We want the band gap of AlCuS2 (I-42d) to come to 2.485 eV, give or take 0.002 eV, by changing the strain along [001] under uniaxial stress. Each run is a calculation with PBEsol+D3(BJ)+U in VASP. Only the following settings are available for runs: 0, +1, +2 and +3 %.

Starting at 0 %, we find 2.376 eV. An initial calculation at the limit of the range gave a value below the target. Only settings in one direction are therefore left, and +1 % follows with 2.446 eV. If the value changes linearly, the target lies at about +1.6 %. So we take +2 %, the nearest setting, and find 2.484 eV. The value falls within the tolerance, so no further runs are needed. In all, the search took three runs.